The strain along [010] under uniaxial stress at which LiCoF4 (P2_1/c) reaches a target uniaxial stress

We ask at which strain along [010] under uniaxial stress the uniaxial stress of LiCoF4 (P2_1/c) reaches 0.5 GPa, within 0.1 GPa. We answer this with PBE calculations in VASP 6.6.1. Calculations are available only at -2, -1, +1 and +2 %.

Our first run uses +2 % and returns 1.0 GPa.

The current result is too high. It is known that more stretching needs more tensile stress. This points to +1 %, which yields 0.5 GPa. The target, 0.5 GPa, is thus met within the tolerance. In total the search took two runs.